To find at which strain along [001] under uniaxial stress the minimum direct gap of GeSnO4 (Cmmm) comes to 3.032 eV, within 0.020 eV, we ran calculations with mBJ in VASP 6.6.1. All calculations used structures that had been relaxed beforehand with PBEsol. The available settings are limited to -3, -1.5, 0, +1.5 and +3 %, and no runs are possible between or beyond them.

The search begins at -3 %. The result is 3.143 eV.

The starting setting sat at the edge of what is available, and the value it produced is too high. That leaves only settings on one side. Running -1.5 % next gives 3.031 eV.

That is within the accepted range of the target, so the search finishes here.